Finding the share of Ti replaced by Hf that gives ZrTi3N4 (C2/m) a target lattice parameter a

We determine the share of Ti replaced by Hf at which ZrTi3N4 (C2/m) has a lattice parameter a of 10.52 Å. The tolerance is 0.02 Å. Calculations use MACE-MPA-0 as implemented in MACE. Calculations are available only at 0, 33.3, 66.7 and 100 %.

We begin with 0 %, which gives 10.19 Å. The opening run, at an extreme setting, returns too low a value. This leaves settings on one side only. With 33.3 %, the result is 10.29 Å. The last step approached the target without reaching it. We push on to 66.7 % and obtain 10.52 Å. The target, 10.52 Å, is thus met within the tolerance. In total the search took three runs.